Finding the strain along [100] under uniaxial stress that gives CePt (Cmcm) the desired density

Calculations with PET-OMat-S in UPET were used to determine at which strain along [100] under uniaxial stress the density of CePt (Cmcm) comes to 11.710 g/cm³, within 0.005 g/cm³. Runs are available at 0, +1.2, +2.4 and +3.6 % and at no other settings, which means the setting in question can only be one of these.

The first run, at 0 %, gives 11.790 g/cm³. It is known that stretching a crystal usually lowers its density. With the current value too high, this pointed the search toward +1.2 %, and the run there gave 11.756 g/cm³. A straight line through the last two runs reaches the target at about +2.8 %, so the nearest available setting, +2.4 %, is taken next and gives 11.725 g/cm³. The result moved toward the target without reaching it, so the search goes on to +3.6 %, where the value is 11.698 g/cm³. Although 11.710 g/cm³ falls between the results of the adjacent settings +2.4 % and +3.6 %, neither lies within the tolerance, so the search ends without a match. The best available setting is +3.6 %, giving 11.698 g/cm³, and interpolating linearly between the two results gives about +3.1 %.